# Determination of the pressure that yields a prescribed lattice parameter a in Si6GeSn (R3m)

The pressure at which the lattice parameter a of Si6GeSn (R3m) reaches 7.902 Å, within 0.005 Å, is sought here by calculations with PBE in GPAW. The settings considered here are restricted to 0, 1, 2 and 3 GPa.

Starting at 0 GPa, the calculation gives 7.997 Å. It is known that pressure usually shortens the lattice parameters. With the current value too high, the calculation was therefore repeated at 1 GPa, which yielded 7.963 Å. A linear estimate from the last two runs places the target near 2.8 GPa. The closest setting available is 3 GPa, and it yields 7.901 Å. The target is thus reached within the tolerance, and the search was completed after three runs.